## Finding a target volume per atom among crystals of space group I-4m2

Which of 11 crystals of space group I-4m2 has a volume per atom of 11.27 Å³, within 0.60 Å³? The volume per atom is calculated for one candidate at a time, with rev-vdW-DF2 in VASP. Each candidate's mean atomic mass is available beforehand and is shown in the table.

```
candidate  mean atomic mass (u)
Hf4CN2                   107.71
GeSb2S4                   63.48
SiGe5                     65.21
Zr4CN2                    57.85
TiWO4                     49.28
Ti4CN2                    33.07
HfTiSi2S8                 44.92
BaGaCuP2                  66.51
GeSb2Te4                 118.08
VWO4                      49.80
GeSb2Se4                  90.29
```

Since earlier results for crystals of space group I-4m2 show that a higher mean atomic mass mostly comes with a larger volume per atom, the candidates are chosen with this in mind.

Starting with BaGaCuP2, the volume per atom is found to be 20.47 Å³.

Since the value lies above the target, Ti4CN2 follows, with its lower mean atomic mass of 33.07 u. It yields 10.98 Å³.

This crystal is therefore the one that was sought, and the search ends here.